The goal is a crystal with a density of 4.215 g/cm³. A deviation of up to 0.100 g/cm³ is accepted. There are 9 crystals of space group P3m1 that contain sulfur to choose from. We calculate them one by one with PET-OMAD-S in UPET 0.3.1.

For all candidates, the mean atomic mass is known in advance. It is given below.

| candidate | mean atomic mass (u) |
|---|---|
| Mg2Zn2Cd2Se5S | 69 |
| Cd4Te2SeS | 102 |
| MgHg3Se2S2 | 106 |
| LuCuS2 | 76 |
| MgZn3Se2S2 | 55 |
| MgCd3Se2S2 | 73 |
| Zn6CdHgS8 | 60 |
| Mg3TeS2 | 44 |
| AgGaS2 | 60 |

Among crystals of space group P3m1 that contain sulfur, earlier results link a higher mean atomic mass to a higher density in most cases. This guides the search.

1. The first candidate is LuCuS2. Its density comes out at 6.701 g/cm³.
2. Since the result is too high, Mg3TeS2 comes next. Its mean atomic mass of 44 u is lower. The calculation gives 2.842 g/cm³.
3. The last two results define a straight line. It meets the target at a mean atomic mass of about 55 u. MgZn3Se2S2, at 55 u, is nearest among those left. It yields 4.255 g/cm³.

This is the answer. MgZn3Se2S2 reaches 4.255 g/cm³ and meets the target after three runs.